**Searching among single layers for a wanted ionisation energy**

Which of 11 single layers has an ionisation energy of 4.6 eV, within 0.1 eV? We calculate the ionisation energy one candidate at a time with PBEsol in VASP.

The candidates and their band gap, as found in earlier calculations, are these:

```
candidate   band gap (eV)
Ga2Te3               0.00
In2S3                1.73
Zr3HfSe6S2           0.36
MgCdICl3             3.25
CuSbBr4              0.56
SrBiTe2F             0.84
ZnMoTeO6             3.02
CdBr2                3.30
NbSeSI2              1.35
HgSbSe3              0.56
ZnSeO4               1.72
```

The choice is guided by earlier results for single layers, where a larger band gap mostly went along with a higher ionisation energy.

1. We start with ZnSeO4. Its ionisation energy comes out as 8.0 eV.
2. The last value is too high. A smaller band gap points to Ga2Te3, at 0.00 eV, which gives 4.6 eV.

This is the crystal we were looking for, so the search ends here.